Which of 16 crystals of space group Cm that contain phosphorus has a volume per atom of 25.5 Å³, within 0.4 Å³? To find out, the volume per atom is calculated with PET-MAD-S 1.6 in UPET for one candidate at a time.

The following table gives the mean atomic mass, known already, for all candidates.

```
candidate      mean atomic mass (u)
Al2GaIn3As3P3                  65.5
LiPSe2                         49.0
Sb4As2PNF2                     72.0
Al2AsP                         40.0
Al5InSbAs3P2                   54.9
Al2In2As3P                     67.4
Al2In6SbAsP6                   70.3
Al3Ga2InP5N                    42.0
Ga5AsP2N2                      51.3
Al2In3Sb2P3                    73.5
In5Sb2P3                       91.1
TaNbP4                         66.3
Al3Ga3SbAs3P2                  58.2
AlGaIn4P6                      61.8
Al2In4SbP5                     65.8
Al3Ga2In3P8                    50.8
```

Earlier results for crystals of space group Cm that contain phosphorus show that those with a higher mean atomic mass mostly have a larger volume per atom. This trend guides the choice of candidates.

A first calculation, for TaNbP4, yields a volume per atom of 16.0 Å³.

Since the value falls short of the target, the search moves to In5Sb2P3, whose mean atomic mass of 91.1 u is higher. Its result is 29.1 Å³.

Being too high, the value points to a lower mean atomic mass. Accordingly, Al2In3Sb2P3 (73.5 u) is calculated next, giving 26.8 Å³.

This is too high, so a crystal with a lower mean atomic mass comes next: Al2In2As3P, with 67.4 u. It gives 24.9 Å³.

A linear estimate from the two latest results places the target near a mean atomic mass of 69.3 u. Among the remaining candidates, Al2In6SbAsP6 (70.3 u) is closest, and its result is 25.6 Å³.

Here the target of 25.5 Å³ is met, and the crystal in question has been found after five runs.